Finding a crystal with a given mean nearest-neighbour distance among crystals of two elements

There are 16 crystals of two elements to choose from. The aim is a mean nearest-neighbour distance of 2.3834 Å, within 0.0400 Å. Candidates are calculated one after the other with optB88-vdW in VASP.

For every candidate, the mean atomic mass is already known. The table lists it.

| candidate | structure | mean atomic mass (u) |
|---|---|---|
| Ti3Ga | P6_3/mmc | 53.33 |
| Ga2Au | antifluorite | 112.14 |
| Na2O | antifluorite | 20.66 |
| Te2C | rutile | 89.07 |
| TaS2 | R3m | 81.69 |
| NiIr11 | P-6m2 | 181.09 |
| GaN | P-6m2 | 41.87 |
| NiTe | NiAs type | 93.15 |
| LiCl | rock salt | 21.20 |
| Ge2Sn3 | R-3m | 100.28 |
| AuPt2 | I4/mmm | 195.71 |
| TiTe | WC type | 87.73 |
| Pd5Pt3 | R-3m | 139.67 |
| PbS | rock salt | 119.63 |
| PtS | P4_2/mmc | 113.57 |
| TiSi2 | Fddd | 34.68 |

Among crystals of two elements, a higher mean atomic mass mostly goes with a larger mean nearest-neighbour distance. We use this to guide the search.

The starting candidate is TiTe. The value obtained is 2.8048 Å. This is too high. The next candidate should have a lower mean atomic mass. We take LiCl, with a mean atomic mass of 21.20 u. It gives 2.5526 Å. Too high. We move to a lower mean atomic mass and select Na2O, with 20.66 u. There the value is 2.3944 Å. With this result the target is met. The search ends here.